Finding the biaxial strain in the (001) plane that gives BaSrZr2O6 (Amm2) the wanted minimum direct gap

The question is simple to state: what biaxial strain in the (001) plane gives BaSrZr2O6 (Amm2) a minimum direct gap of 3.40 eV, to within 0.03 eV? Calculations with PBE in GPAW provide the answer. All structures come from an earlier relaxation with PBEsol. I can only run the calculation at the following settings: 0, +1.5, +3 and +4.5 %.

My first run is at +4.5 %. The result is 2.99 eV. The first run sat at one end of the available settings and fell short. That leaves me settings on one side only. The next is +3 %, and it gives 3.21 eV. The linear estimate from the last two runs puts the target at about +1.7 %. The nearest setting I can use is +1.5 %, and there I get 3.42 eV. This is within the tolerance, so the search ends here.